For SrInSn (P6_3/mmc), the share of In replaced by Al is adjusted until the calculated mean nearest-neighbour distance lies within 0.0060 Å of 3.0360 Å. All runs use PET-MAD-S 1.6 in UPET. The set of permitted settings is restricted to 0, 25, 50, 75 and 100 %.

The first run, at 75 %, gives 2.9779 Å. Result below target, direction unknown. Second run at 25 %: 3.0380 Å. The deviation from 3.0360 Å is within the tolerance. The search is complete after two runs.